### Screening crystals that contain gallium for a target bulk modulus

Among 11 crystals that contain gallium, we look for one with a bulk modulus of 164.2 GPa within 5.0 GPa, calculating candidates one at a time with PET-MAD-S 1.6 in UPET.

Values of mean nearest-neighbour distance for all candidates, taken from earlier calculations, are as follows.

```
candidate       structure  mean nearest-neighbour distance (Å)
GaIn2BiO6              R3                                2.073
GaIn2As2N            Imm2                                2.354
Ga7As6P                R3                                2.424
Al5Ga2InSb2As6         Pm                                2.493
AlGa2SbP2              Cm                                2.411
GaAlP2             Pmn2_1                                2.365
NbGaBr6               R-3                                2.601
VGaSb4Se10             Cm                                2.475
Ga3In2N5               C2                                1.992
Ga3Sb2P              Imm2                                2.467
GaGeSn2                Cm                                2.724
```

For crystals that contain gallium, earlier results indicate that the bulk modulus is mostly lower where the mean nearest-neighbour distance is larger. This guides the choice. We start with Ga7As6P, whose bulk modulus comes out as 64.6 GPa. Since the result is too low, we turn to a smaller mean nearest-neighbour distance and take Ga3In2N5 (1.992 Å). It gives 166.3 GPa. It is thus the crystal sought, identified after two runs.